Picking out a crystal with the right band gap from crystals that contain zinc

The task is to pick, from 10 crystals that contain zinc, a crystal whose band gap is 3.138 eV, give or take 0.050 eV. Each candidate is calculated in turn with LDA, using GPAW. These calculations did not relax the structures themselves. The structures had already been relaxed with r2SCAN.

For each candidate, the mean atomic mass is already available. The table below lists it.

```
candidate	structure	mean atomic mass (u)
ZnGa2GeO6	P-6m2	37.34
Zn2SiH2O5	Imm2	24.09
ZnAuH2	P4/mmm	66.09
ZnCd5SeS5	Cm	72.23
HfZn3AlGa2	C2/m	77.29
ZnCdTe2	P3m1	108.25
MgZn3O4	Cc	35.56
Mg2Zn5CdO8	Cm	38.49
MgZnO2	P-6m2	30.42
ZnO	P4_2/mnm	40.69
```

When we choose among the candidates, a pattern from earlier results helps. In crystals that contain zinc, those with a higher mean atomic mass mostly have a smaller band gap.

The first candidate is MgZn3O4. Its band gap comes out as 1.308 eV.

Too low, so next comes Zn2SiH2O5 with a lower mean atomic mass of 24.09 u, giving 3.157 eV.

This falls within the tolerance, so the search is complete after two runs, and this crystal is our answer.